# Ti2Si3Ge (C2): finding the share of Ti replaced by Ta for a given volume per atom

Task: determine the share of Ti replaced by Ta for which the volume per atom of Ti2Si3Ge (C2) equals 14.405 Å³ to within 0.030 Å³, using r2SCAN calculations in the unnamed code. The available settings are 0, 25, 50, 75 and 100 %. Runs cannot be performed anywhere else.

Starting at 75 %, the calculation gives 14.757 Å³. The result is too high. To find the direction a second run is needed: at 50 % it gives 14.617 Å³. Right direction, but not far enough. The next run, at 0 %, gives 14.425 Å³. That lies within the tolerance, and the search is complete after three runs.

All the runs mentioned so far are given in the table below, in the order of calculation.

| share replaced (%) | volume per atom (Å³) |
|---|---|
| 75 | 14.757 |
| 50 | 14.617 |
| 0 | 14.425 |